**Which biaxial strain in the (0001) plane gives ZrHf4CN4 (R3m) the density we want?**

Using PET-MAD-S 1.6 in UPET 0.3.1, we search for the biaxial strain in the (0001) plane at which the density of ZrHf4CN4 (R3m) equals 11.891 g/cm³ within 0.030 g/cm³. The settings you can choose from are -2, -1, 0, +1 and +2 %, and nothing in between can be run.

Our first run is at −1 %. The result is 12.307 g/cm³. So far the value is too high. Since stretching a crystal usually lowers its density, the next run uses +1 %, which gives 12.020 g/cm³. From a straight line through the last two points, the target should lie near +1.9 %. The closest setting we can use is +2 %, and there the result is 11.877 g/cm³. The result is within the tolerance, and the search is finished after three runs.